Question: what biaxial strain in the (010) plane gives Zr2TiN3 (P2_1/m) a density of 6.511 g/cm³, within 0.010 g/cm³? The runs below use SevenNet-0 as implemented in SevenNet. The settings I can compute are limited to -2, -1, 0, +1 and +2 %.

Run one, at +2 %: 6.437 g/cm³.

So far the result is too low. Because stretching a crystal usually lowers its density, the next run used 0 %. It gives 6.571 g/cm³.

The linear estimate from the last two runs is about +0.9 %. I run the closest setting, +1 %, and get 6.505 g/cm³.

This result lies within the tolerance of the target, and I stop after three runs.